The target is a minimum direct gap of 1.38 eV, with a tolerance of 0.10 eV. There are 15 crystals that contain selenium to choose from. We calculate them one at a time, with PBEsol in VASP 6.6.1. We already know the formation energy for every candidate from earlier calculations. Here they are.

```
candidate,formation energy (eV/atom)
Zr3HfSe8 (P1),-1.262
CaMg2ZnCd2Se6 (Cm),-0.964
Sn2SeO3 (R-3m),-1.258
Cs2HgSe (Heusler),-0.766
KNaSeO4 (P-3m1),-1.416
CdGePbSe4 (I-4),-0.326
CdPbSe2O6 (Pm),-1.021
GaAgSeS (I2_12_12_1),-0.463
Zn2SeS (Pmc2_1),-0.731
NaHfCu3Se4 (P-43m),-0.643
Cd7Se6S (Imm2),-0.565
GeSe (R3m),-0.246
MgPb2SeS2 (I4/mmm),-0.771
NaAsSe2 (R3m),-0.507
Hg2TeSe (P2),-0.130
```

For crystals that contain selenium, a higher formation energy mostly goes with a smaller minimum direct gap. Earlier results show this. It helps us pick the next candidate.

1. First we calculate KNaSeO4. The result is 3.58 eV.
2. The result is above what we want. We turn to NaAsSe2, which has a higher formation energy of -0.507 eV/atom. Its calculation gives 1.23 eV.
3. A linear estimate from the last two results places the target near a formation energy of -0.565 eV/atom. The closest remaining candidate is Cd7Se6S, at -0.565 eV/atom, giving 0.51 eV.
4. The result for Cd7Se6S moved away from the target. This goes against the rule of thumb. So the formation energy is not all that counts. We continue the search. Since the result was too low, we chose CaMg2ZnCd2Se6, with a lower formation energy (-0.964 eV/atom). Its result was 1.44 eV.

This crystal fits. The search is over.